For GaInAs2 (R3m) we set out to find the biaxial strain in the (0001) plane at which its volume per atom reaches 26.1 Å³, within 0.1 Å³, by calculation with PBEsol in GPAW. The set of settings we were able to run comprises 0, +0.8, +1.6 and +2.4 % and nothing else.

We began at 0 % and obtained 25.5 Å³. The value obtained so far was too low, and since stretching a crystal usually gives it more volume, the search moved to +0.8 %, which gave 25.8 Å³. Drawing a straight line through the two most recent results puts the target near +1.60 %. We therefore chose +1.6 %, which is as close as the settings allow, and found 26.1 Å³. That is close enough to the target of 26.1 Å³, and no further runs were needed.